The aim of this search is to find which of 10 films that contain boron has an ionisation energy of 4.980 eV, within 0.070 eV. The ionisation energy is calculated for one candidate at a time with PBE in the unnamed code. The band gap of each candidate is known from earlier calculations and is listed below.

| candidate | crystal structure | film | band gap (eV) |
|---|---|---|---|
| BAsO4(100) | I-4 | 4.6 Å | 2.8 |
| AlBAs2(11-20) | R3m | 13.0 Å | 0.2 |
| Al2BN3(100) | Cmc2_1 | 8.9 Å | 2.7 |
| AlBN2(11-20) | P3m1 | 7.1 Å | 2.1 |
| ScAlB2N4(010) | – | 10 Å, Sc at the surface | 1.4 |
| BN(11-20) | wurtzite | 7.7 Å | 4.0 |
| AlGaInBSb4(010) | Cm | 4.3 Å | 1.1 |
| AlGaBAs3(11-20) | P3m1 | 5.8 Å | 0.4 |
| AlBSb2(11-20) | R3m | 8.1 Å | 0.4 |
| AlB2P3(110) | Cmc2_1 | 15.5 Å | 0.9 |

Earlier results for films that contain boron show that those with a larger band gap mostly have a higher ionisation energy, and this guides the choice of candidates.

The search started from AlGaBAs3(11-20), for which the calculated ionisation energy is 4.571 eV.

The result lies below the target. Accordingly, AlB2P3(110) was selected, whose band gap of 0.9 eV is larger. Its calculation yielded 5.010 eV.

This identifies the crystal sought, and no further candidates need to be examined.